**Finding a target volume per atom among crystals of four elements**

We looked for a crystal among 10 crystals of four elements whose volume per atom is 14.6 Å³, within 0.1 Å³, calculating one candidate at a time using PBE in Quantum ESPRESSO. For each candidate the mean atomic mass is already known. It is listed here.

\begin{tabular}{lrr}
\hline
candidate & structure & mean atomic mass (u) \\
\hline
Sc3GaIn2N6 & C2/m & 43.2 \\
ZrSnPb2O6 & R3m & 72.0 \\
ZnHgTeSe & Pmm2 & 118.1 \\
Mn6GePbC2 & P4/mmm & 63.3 \\
SrCaCu2O4 & I4/mmm & 39.8 \\
TaSi2BiO8 & I-4m2 & 47.8 \\
LaTa2AlO8 & P2 & 54.6 \\
Ba2TiNbO6 & P4/mmm & 51.1 \\
In6PtGe2O9 & Fm-3m & 65.2 \\
MnCoPtRu & P4mm & 102.5 \\
\hline
\end{tabular}

The choice is guided by earlier results for crystals of four elements. In these, crystals with a higher mean atomic mass mostly also have a larger volume per atom. Starting with ZnHgTeSe, the calculated volume per atom is 29.9 Å³. That is too high, so a crystal with a lower mean atomic mass comes next: TaSi2BiO8, with a mean atomic mass of 47.8 u. It gives 11.8 Å³. The last two results, joined by a straight line, suggest a mean atomic mass of about 58.7 u. The nearest candidate still available is LaTa2AlO8 at 54.6 u. It gives 12.4 Å³. Drawing a straight line through the two most recent results gives a mean atomic mass of roughly 79.5 u. Among those left, ZrSnPb2O6 (72.0 u) is nearest, and its result is 14.6 Å³. The search is finished: this is the crystal that was sought, found after four runs.